The ionisation energy was to come to 6.33 eV, within 0.20 eV, for one of 11 films with (10-10) faces. The candidates were calculated singly with HSE06@PBE in GPAW. The crystal structures had been relaxed with PBEsol beforehand. For each candidate the band gap was known from earlier calculations, as listed in the following table.

| candidate | crystal structure | film | band gap (eV) |
|---|---|---|---|
| BaNaP(10-10) | P-62m | 13.6 Å | 1.2 |
| SnO2(10-10) | P3_121 | 7.6 Å | 2.8 |
| Si5S2O8(10-10) | – | 7 Å, S at the surface | 2.6 |
| InP(10-10) | wurtzite | 10.8 Å | 1.7 |
| SiO2(10-10) | – | 7 Å, O at the surface | 4.0 |
| Sr2MgH6(10-10) | – | 9 Å, H at the surface | 2.4 |
| GaInO3(10-10) | P6_3/mmc | 11.5 Å | 2.6 |
| ZnSe(10-10) | wurtzite | 10.4 Å | 2.7 |
| GaN(10-10) | – | 14 Å, Ga at the surface | 2.9 |
| LuF3(10-10) | P-3m1 | 13.4 Å | 9.5 |
| Al2GaInO6(10-10) | P-3m1 | 5.5 Å | 3.3 |

The choice was guided by earlier results for films with (10-10) faces, in which a larger band gap mostly went with a higher ionisation energy. The search began with GaN(10-10), which gave 6.55 eV. The result was too high. Next came ZnSe(10-10), with a smaller band gap of 2.7 eV, which gave 6.31 eV. This crystal met the target within the tolerance, so the search ended here.